# The biaxial strain in the (0001) plane at which Mo2TeSeS2 (P3m1) reaches a target density

We search for the biaxial strain in the (0001) plane that sets the density of Mo2TeSeS2 (P3m1) to 6.59 g/cm³ within 0.01 g/cm³. Each run uses r2SCAN+rVV10 in VASP 6.6.1. Calculations are available only at -3, -2, -1 and 0 %.

We begin with 0 %, which gives 6.30 g/cm³. The result to date is too low. The next step follows from the fact that stretching a crystal usually lowers its density. Setting -2 % gives 6.50 g/cm³. The last two runs define a straight line. This line meets the target at about -2.9 %. We use -3 %, the nearest available setting, and obtain 6.60 g/cm³. This agrees with the target within the tolerance, and the search ends.